Aim: a crystal among 12 crystals that contain oxygen with an effective electron mass of 0.435 mₑ, within 0.020 mₑ. Method: PBE+D3(BJ) in CP2K, one candidate at a time. Before these calculations, I had relaxed the crystal structures with PBEsol. Earlier calculations give the following band gap for the candidates.

| candidate | band gap (eV) |
|---|---|
| Li5AsO (F-43m) | 0.42 |
| ZnCdC2O6 (R32) | 3.28 |
| NaZnSiHO4 (P2_12_12_1) | 3.60 |
| Mg4SiSnO8 (I-4) | 2.90 |
| SiO2 (P6_222) | 5.64 |
| GaBSeO2 (Ima2) | 0.88 |
| Li2TeO4 (Cmcm) | 2.30 |
| MgZnO2 (Cm) | 1.87 |
| MgAl2O4 (spinel) | 5.26 |
| Li5PO (F-43m) | 0.63 |
| MgZn4CdO6 (R3) | 0.89 |
| AlGaAg2O4 (C2/m) | 0.34 |

In earlier results for crystals that contain oxygen, the ones with a larger band gap have mostly shown a larger effective electron mass. This guides which candidate I try next.

1. I begin with GaBSeO2 and obtain an effective electron mass of 0.361 mₑ.
2. With the result below the target, I go to a larger band gap and calculate MgZnO2 (1.87 eV). It gives 0.259 mₑ.
3. For MgZnO2, the value went the wrong way, contrary to the rule of thumb, so the band gap does not decide everything. I go on. Since the result falls short of the target, I choose NaZnSiHO4, with a larger band gap of 3.60 eV. It yields 0.442 mₑ.

This is the crystal sought. The search is complete.